Setting the density of Sb2Te3 (Pnma) by adjusting the biaxial strain in the (100) plane

We look for the biaxial strain in the (100) plane that brings the density of Sb2Te3 (Pnma) to 6.488 g/cm³, allowing a deviation of 0.010 g/cm³. Each run uses PBE+D3(BJ) in VASP 6.6.1. The available settings are 0, +1, +2 and +3 %, and no other values can be run.

The first run, at +3 %, gives 6.384 g/cm³. The value so far is too low. Since stretching a crystal usually lowers its density, the next setting to try is +1 %, which gives 6.514 g/cm³. With the target somewhere between the results at +1 % and +3 %, the next setting is +2 %, lying between them. This gives 6.449 g/cm³. The search ends without a match. The results for +1 % and +2 %, which sit next to each other among the available settings, lie on either side of 6.488 g/cm³, and neither is within the tolerance. The best of them is +1 % with 6.514 g/cm³. A straight line between them meets the target near +1.4 %.